Our goal is an effective electron mass of 0.92 mₑ, within 0.02 mₑ, among 9 crystals that contain oxygen. We compute the effective electron mass of one candidate after another with vdW-DF-cx in SIESTA. PBEsol supplies the relaxed structures on which these calculations rest.

The table lists the band gap of every candidate, taken from earlier calculations.

```
candidate      structure  band gap (eV)
CO2             P4_12_12            6.5
MgZn2CdO4           Amm2            0.8
ZrSnPb2O6         P4/mmm            2.4
GeO2            P4_12_12            3.4
Ba2SrCaTi4O12     I4/mmm            1.8
TiGe2SnO6         P4/mmm            1.5
Hf3N2O3             Cmcm            3.2
ZrHfO4             P-4m2            4.2
Al2SiSnO6             R3            2.1
```

For crystals that contain oxygen, earlier results link a larger band gap to a larger effective electron mass in most cases. We let this steer the search.

The first candidate is Ba2SrCaTi4O12. It gives 0.55 mₑ. Too low. A larger band gap should help, so we try ZrHfO4 (4.2 eV) and get 0.82 mₑ. The result falls short, so we pick CO2, whose band gap is larger at 6.5 eV. We obtain 0.92 mₑ. This crystal meets the requirement, and we end the search.